### Finding the biaxial strain in the (100) plane that gives HfO2 (C2/m) a chosen density

The question here is at which biaxial strain in the (100) plane the density of HfO2 (C2/m) reaches 8.18 g/cm³, within 0.01 g/cm³. We answer it with r2SCAN calculations in VASP. Keep in mind that runs are possible only at -1.6, -0.8, 0, +0.8 and +1.6 %, and at no other setting.

Starting at 0 %, we get 8.14 g/cm³. The result is too low. It helps to recall that stretching a crystal usually lowers its density. Following that, we try -0.8 %, which gives 8.20 g/cm³. So the search ends without a setting that works. The results for -0.8 % and 0 % sit on either side of 8.18 g/cm³, and each is outside the tolerance. Of the two, -0.8 % comes closest, with 8.20 g/cm³. Drawing a straight line between them, we would reach the target at roughly -0.53 %.